### Ionisation energy of Sb2Te3 (single layer) and the biaxial strain in its plane required for a given value

The ionisation energy of Sb2Te3 (single layer) is to be brought to 4.965 eV, within 0.030 eV, by adjusting the biaxial strain in its plane. Each run is an HSE06@PBE calculation in GPAW. Structural relaxation had been carried out earlier with PBE. The available runs are limited to the settings -2, -1, 0, +1 and +2 %.

The first calculation, at +1 %, yields 5.279 eV. The result lies above the target. To learn which way to go, a second calculation is made at 0 %, giving 5.210 eV. Further along in the same direction, at −2 %, the result is 4.906 eV. The target lies between the results at −2 % and 0 %, so the next run is at −1 %, between them. It gives 5.057 eV. The search ends without a setting within the tolerance. Neighbouring settings −2 % and −1 % give results on either side of 4.965 eV. Of these, −2 % is closer, with 4.906 eV. Interpolating linearly places the target at about −1.6 %.